Question: which biaxial strain in its plane gives GeBiSbSe4 (single layer) a film height of 10.13 Å, within 0.02 Å? It is answered by runs with PBEsol in GPAW. The setting must be one of -1.2, 0, +1.2 and +2.4 %, as no other runs are possible.

At 0 %, the first run gives 10.36 Å.

That is too high, and one run alone does not show which way to go, so a second run is made at +1.2 %. It gives 10.24 Å.

A straight line through the last two runs reaches the target at about +2.3 %. The nearest available setting is +2.4 %, which gives 10.12 Å.

That result is close enough to the target of 10.13 Å, and the search stops after three runs.